## A target minimum direct gap among crystals with the wurtzite structure

We search 13 crystals with the wurtzite structure for a minimum direct gap of 1.23 eV, within 0.30 eV, calculating one candidate after another with G0W0@PBEsol in VASP. The atoms sit where a prior PBE relaxation put them.

Here is the mean atomic mass of every candidate, which we know beforehand.

```
candidate  mean atomic mass (u)
CuI                        95.2
BeO                        12.5
GeC                        42.3
SnC                        65.4
AlAs                       51.0
AlN                        20.5
BeSe                       44.0
BeTe                       68.3
SiC                        20.0
ZnO                        40.7
GaP                        50.3
MgTe                       76.0
LiCl                       21.2
```

For crystals with the wurtzite structure, earlier results point to a pattern: when the mean atomic mass is higher, the minimum direct gap is mostly smaller. We choose candidates with that in mind. The first candidate is AlAs, and its minimum direct gap comes out as 2.40 eV. Too high. We move to a higher mean atomic mass and take SnC, with 65.4 u, which gives 1.30 eV. This is the crystal we were after, found after two runs.